For PdIr2 (I4/mmm), I searched for the strain along [001] under uniaxial stress that gives a density of states near the Fermi level of 1.224 states/eV per atom, within 0.006 states/eV per atom. The runs used PBE in VASP. At the moment the only settings I can compute are -4.5, -3, -1.5 and 0 %.

Starting at 0 %, I got 1.334 states/eV per atom. My first run sat at the very end of the available settings. Its value came out too high. So the search can only move in one direction. I ran -1.5 % next. The result is 1.298 states/eV per atom. A straight line through the last two runs reaches the target at about -4.6 %. The nearest available setting is -4.5 %, which gives 1.224 states/eV per atom. That is within the tolerance, so the search stops here.